## The volume per atom of LaPb3 (Cu3Au type) as a function of share of Pb replaced by Sn

The search concerns LaPb3 (Cu3Au type) and asks which share of Pb replaced by Sn brings its volume per atom to 29.0 Å³, within 0.1 Å³. The answer is obtained from PBEsol calculations in VASP. Calculations are available only at 0, 33.3, 66.7 and 100 %.

Starting at 100 %, the calculation gives 26.6 Å³. A value that is too low at the very edge of the range leaves only one direction open. Accordingly, 33.3 % is tried next, with a result of 28.3 Å³. A straight line through the two most recent results suggests the target near 6 %. The closest available setting is at 0 %, and there the value is 29.1 Å³. The value is thus close enough to the target of 29.0 Å³, and the search concludes.